**Exercise: setting the minimum optical phonon frequency of WAs2 (C2/m) by changing the biaxial strain in the (010) plane**

Using PBEsol in the unnamed plane-wave code, we search for the biaxial strain in the (010) plane at which the minimum optical phonon frequency of WAs2 (C2/m) equals 109.5 cm⁻¹ within 0.6 cm⁻¹. In this exercise, calculations are limited to -1.2, 0, +1.2 and +2.4 %.

At 0 %, the first calculation gives 118.1 cm⁻¹. We are above the target. To find out which direction helps, we run at +2.4 % as well, which gives 109.6 cm⁻¹. That is close enough to the target of 109.5 cm⁻¹, and we stop after two runs.